# Finding the uniaxial strain along y that gives ZnS (wurtzite) a chosen pressure

Here we search for the uniaxial strain along y that brings the pressure of ZnS (wurtzite) to 3.07 GPa, to within 0.30 GPa. Each trial is a calculation with PBE in the unnamed plane-wave code. Only -4.07, +0.7, +0.88 and +3.33 % are available as settings for the runs, and any answer must be chosen from among them.

To get started, we calculate at +0.7 % and obtain -0.47 GPa. Since the result so far is too low and since stretching a crystal lowers the pressure in it, the sensible next step is -4.07 %. Running it gives 3.05 GPa. That result is close enough to the target, 3.07 GPa, and the search ends after two runs.